### Picking a crystal by its mean nearest-neighbour distance from crystals that contain tungsten

Among 16 crystals that contain tungsten, which one has a mean nearest-neighbour distance of 2.6079 Å, within 0.0300 Å? I find out with r2SCAN calculations in VASP 6.6.1, one crystal at a time. The mean atomic mass of each candidate is already known and listed below.

| candidate | structure | mean atomic mass (u) |
|---|---|---|
| RuW2 | P-3m1 | 156.2 |
| HfAl2WN4 | P3m1 | 59.0 |
| WMoSi2Ge2 | Cmm2 | 80.2 |
| InWO4 | Cmmm | 60.4 |
| ZrTa2WSi4 | Pmm2 | 93.7 |
| WMo3N2 | P-4m2 | 83.3 |
| WSO2 | Cmmm | 62.0 |
| HfGa6W | C2/m | 97.6 |
| HfWO5 | C2/m | 63.2 |
| WSiC2 | P6_3mc | 59.0 |
| WSO6 | Cmmm | 39.0 |
| Ti2VWSi4 | Pmmm | 55.4 |
| TiW3N4 | P3m1 | 81.9 |
| TiVW2C2 | Pm | 81.8 |
| WO3 | Cmcm | 58.0 |
| La2MgWO6 | R-3 | 58.2 |

To pick candidates, I rely on what earlier results show for crystals that contain tungsten: those with a higher mean atomic mass mostly have a larger mean nearest-neighbour distance.

I start with HfAl2WN4. The calculation gives 2.0819 Å. Since the value is too low, I move to HfGa6W, whose mean atomic mass is higher at 97.6 u. The result is 2.6741 Å. From a linear estimate through the last two results, I expect the target near a mean atomic mass of 93.3 u. The closest remaining candidate is ZrTa2WSi4, at 93.7 u. It yields 2.6103 Å. I have found my crystal. ZrTa2WSi4 comes to 2.6103 Å, after three runs in total.